# Tuning the density of Sn (Ia-3) by strain along [001] under uniaxial stress

We look for the strain along [001] under uniaxial stress that brings the density of Sn (Ia-3) to 6.182 g/cm³, to within 0.006 g/cm³, calculating with PET-MAD-S 1.6 in UPET. The settings available for the runs were -2, -1, 0, +1 and +2 %, and no others.

The first run, at 0 %, gives 6.122 g/cm³. The value so far is too low. Since stretching a crystal usually lowers its density, the next setting should lie on the side that corrects this, so we try −1 %, which gives 6.150 g/cm³. Going by a straight line through the last two runs, the target lies at about −2.1 %. So the next run is at −2 %, the nearest possible setting, which gives 6.179 g/cm³. The result is within the tolerance, so the search is complete after three runs in total.